**Adjusting share of Pt replaced by Pd to reach a target density in TiPtGe (half-Heusler)**

Target for this search: a density of 10.092 g/cm³ for TiPtGe (half-Heusler), within 0.100 g/cm³, set by choosing the share of Pt replaced by Pd. The runs are done with HSE06 in VASP 6.6.1. For now, the runs are limited to the settings 0, 25, 50, 75 and 100 %.

Starting at 25 %, the calculation gives 9.385 g/cm³. As the value is below the target and the direction is not yet known, a run at 0 % follows. The result is 10.060 g/cm³. With this result inside the tolerance, no further runs are needed.